Calculations with SIESTA, using vdW-DF-cx, are employed to determine the strain along [1-100] under uniaxial stress at which the minimum direct gap of BiSbS3 (R3m) equals 0.251 eV to within 0.006 eV. Calculations are, however, available only at -3, -1.5, 0, +1.5 and +3 %, so the answer must be drawn from these settings alone.

The first run, at +1.5 %, gives 0.205 eV. The result lies below the target, but one run cannot indicate the direction to move. A second run at -1.5 % gives 0.268 eV.

A straight line through the last two runs reaches the target at about -0.7 %. The nearest available setting is 0 %, which gives 0.250 eV. This agrees with the target of 0.251 eV to within the tolerance, and the search ends after three runs.